Which of 11 crystals of four elements has a formation energy of -0.341 eV/atom, within 0.060 eV/atom? We answer this by calculating the formation energy of one candidate after another with LDA in SIESTA 5.4.2.

The mean nearest-neighbour distance of each candidate is known from earlier calculations and is listed below.

```
candidate	structure	mean nearest-neighbour distance (Å)
Ga2In3AsN4	Imm2	2.114
VMoTeSe3	P3m1	2.536
ZnCdTeSe	P3m1	2.574
Ir3Mo3SiGe2	P-6	2.430
ZrInCdNi2	Cmmm	2.548
CoPdPt2Si4	Pm	2.343
Si2GeSnO8	P-4m2	1.643
Ti4MoC2N3	R3m	2.101
HfCo2MoSi2	Pmn2_1	2.360
TaWSe2S2	C2/m	2.464
ZnCd3Se2S2	Cm	2.444
```

Earlier results for crystals of four elements link a larger mean nearest-neighbour distance to a higher formation energy in most cases, and the candidates are chosen accordingly.

As the first candidate, TaWSe2S2 has a formation energy of -0.791 eV/atom. The value is too low. We therefore turn to ZnCdTeSe, whose mean nearest-neighbour distance is larger at 2.574 Å, and obtain -0.336 eV/atom. The search is thus complete after two runs, with this crystal as the result.